# Searching crystals of four elements for a given volume per atom

Using PBE in VASP 6.6.1, we go through 15 crystals of four elements one at a time, looking for a volume per atom of 13.21 Å³ within 0.90 Å³.

Each candidate's mean atomic mass is known in advance, and the table lists it.

| candidate | structure | mean atomic mass (u) |
|---|---|---|
| Si2GeSnO8 | Imm2 | 31.3 |
| Mg2Hg2Te3Se | Pmm2 | 113.9 |
| SrHgPbSe3 | P-6 | 122.1 |
| Na2LiBr2Cl | P3m1 | 41.4 |
| Sc2AlInN4 | I-4m2 | 36.0 |
| Mg5Cd3Se3S5 | Cm | 53.5 |
| Mg2Pb4SeS5 | P3m1 | 93.1 |
| ZrHfCN | P-6m2 | 73.9 |
| Cs2Zn3SN2 | P6/mmm | 65.3 |
| Li2HfWO6 | C2 | 47.2 |
| BaSrMg4Bi4 | P-3m1 | 115.8 |
| TiRu2BiO6 | R3 | 55.5 |
| Hg5TeSe2S2 | I-4m2 | 135.3 |
| Mg6ZnCd3O10 | Pm | 35.4 |
| Mn5PbTe5Se | P3m1 | 99.9 |

The choice is guided by earlier results for crystals of four elements, in which those with a higher mean atomic mass mostly have a larger volume per atom.

The first candidate is Mg2Hg2Te3Se, and its volume per atom comes out as 33.76 Å³. Since the result is above the target, we pick Li2HfWO6, with a lower mean atomic mass of 47.2 u. Result: 12.60 Å³. This crystal meets the target, and we stop after two runs.